Which biaxial strain in the (001) plane gives LaRhGe3 (I4mm) a mean nearest-neighbour distance of 2.608 Å within 0.001 Å? Calculations with r2SCAN in VASP answer this. Runs are restricted to -1, 0, +1 and +2 %, with no intermediate settings possible.

Starting from 0 % gives 2.590 Å. The value so far is too low. Since stretching a crystal usually moves its atoms apart, the next run uses +2 %, which gives 2.608 Å. This is within the tolerance, so the search ends after two runs.